I want to find the pressure at which Y2Br3N (Ibam) has a density of 5.09 g/cm³, to within 0.02 g/cm³. The runs use PBEsol in VASP. Runs are possible only at the following settings: 0, 1.5, 3 and 4.5 GPa.

The first run, at 3 GPa, gives 5.34 g/cm³. The value so far is too high. Since pressure raises the density, the next run moves to 0 GPa, which gives 5.08 g/cm³. This meets the target of 5.09 g/cm³ within the tolerance, which ends the search. An interpolation between runs gives about 0.12 GPa for exactly 5.09 g/cm³.